Question for this entry: which of the 12 crystals that contain strontium reaches a band gap of 2.142 eV (within 0.100 eV)? Each candidate gets its own LDA calculation in VASP.

I collected the formation energy of the candidates from earlier calculations:

```
candidate    structure  formation energy (eV/atom)
SrAu2S4         I4_1/a                       -0.79
SrCaO2            R-3m                       -3.23
SrAl2SnO6          R32                       -2.90
Sr2FeI6          Fm-3m                       -1.31
SrSi6             Cmcm                       -0.16
SrGdCuO4          I4mm                       -2.61
Sr3LaSi8          C222                       -0.53
SrHfMn2Ga10       Pmmm                       -0.24
SrCaS2            R-3m                       -2.32
Sr6SnPbO2       P4/mmm                       -1.72
SrHfAl2O6          R32                       -3.47
Sr3ZrTi2O9       P-3m1                       -3.62
```

From what I have seen before for crystals that contain strontium, the band gap tends to fall as the formation energy rises. I pick candidates on that basis.

Candidate 1 is Sr3LaSi8. Result: 0.000 eV. That is too low, so next is a crystal with a lower formation energy: SrGdCuO4, at -2.61 eV/atom. It gives 0.000 eV. The result is below the target, so I picked Sr3ZrTi2O9, with a lower formation energy of -3.62 eV/atom. Result: 2.165 eV. The result for Sr3ZrTi2O9, 2.165 eV, is close enough to 2.142 eV. That took three runs.